Which of the crystals that contain zinc has the wanted band gap

A band gap of 1.74 eV, within 0.10 eV, is wanted from one of 12 crystals that contain zinc. Calculations with HSE06@PBE in GPAW 26.7.0 test the candidates one after another. All crystal structures had been relaxed with PBEsol before these calculations. The mean atomic mass is already known for each candidate.

```json
[
  {"candidate": "MgZnSn2O6 (R3)", "mean atomic mass (u)": 42.3},
  {"candidate": "Ba2ZnWO6 (Fm-3m)", "mean atomic mass (u)": 62.0},
  {"candidate": "CaZnCdO3 (P3m1)", "mean atomic mass (u)": 44.3},
  {"candidate": "KZnSb (P6_3mc)", "mean atomic mass (u)": 75.4},
  {"candidate": "Mg3ZnSe4 (Cmmm)", "mean atomic mass (u)": 56.8},
  {"candidate": "Zn3CdHg2Se6 (Cm)", "mean atomic mass (u)": 98.6},
  {"candidate": "MgZnSi2As4 (I-4)", "mean atomic mass (u)": 55.7},
  {"candidate": "Mg2Zn3CdO6 (P31m)", "mean atomic mass (u)": 37.8},
  {"candidate": "ZnCd3SeS3 (Imm2)", "mean atomic mass (u)": 72.2},
  {"candidate": "Zn6AlGa2BN8 (P1)", "mean atomic mass (u)": 37.9},
  {"candidate": "MgZn4CdO6 (P3)", "mean atomic mass (u)": 41.2},
  {"candidate": "MgZn3S4 (Pm)", "mean atomic mass (u)": 43.6}
]
```

Earlier results for crystals that contain zinc link the two properties: a higher mean atomic mass usually means a smaller band gap. We use this to choose.

First comes Zn6AlGa2BN8, with a result of 1.97 eV. The value is too high. Next comes MgZn4CdO6, whose mean atomic mass is higher, at 41.2 u. It gives 2.61 eV. The result for MgZn4CdO6 went the wrong way. The mean atomic mass does not fully control the result. The search continues. Since the value is too high, the next candidate has a higher mean atomic mass. That is MgZnSi2As4, with 55.7 u. Its result is 1.78 eV. This is the crystal we looked for.